The aim here is to find the strain along [001] under uniaxial stress for which FeS2 (Pnnm) has a volume per atom of 13.691 Å³, within 0.009 Å³, using PET-OMat-S calculations in UPET. Runs are limited to -0.8, 0, +0.8 and +1.6 %, and no intermediate settings are available.

We begin at 0 %, which gives 13.572 Å³.

Physically, stretching a crystal usually gives it more volume. As the value so far is too low, the next run was made with +1.6 %, which yields 13.695 Å³.

This lies within the tolerance, and the search is complete after two runs in total.